The band gap was to come to 2.57 eV, within 0.09 eV, for one of 9 crystals of space group Cm that contain nitrogen. The candidates were calculated singly with optB86b-vdW in VASP. Relaxation of the structures had been done with PBEsol, ahead of the calculations listed here. For all candidates the mean atomic mass was known in advance:

| candidate | mean atomic mass (u) |
|---|---|
| ZrTi3CrN5 | 36 |
| Ta5WN6 | 98 |
| Al4GaInN6 | 31 |
| Al3Ga2InN6 | 35 |
| Ga3InN4 | 48 |
| Al5InN6 | 28 |
| AlGa4InN6 | 42 |
| Ta5NbN6 | 90 |
| Ga5InN6 | 46 |

Earlier results for crystals of space group Cm that contain nitrogen showed that those with a higher mean atomic mass mostly had a smaller band gap. This guided the choice of candidates.

Ga3InN4 came first and gave a band gap of 1.04 eV.

Being too low, the result pointed to a lower mean atomic mass. Al5InN6 (28 u) was calculated next and gave 2.54 eV.

Target met: Al5InN6, with 2.54 eV, after two runs.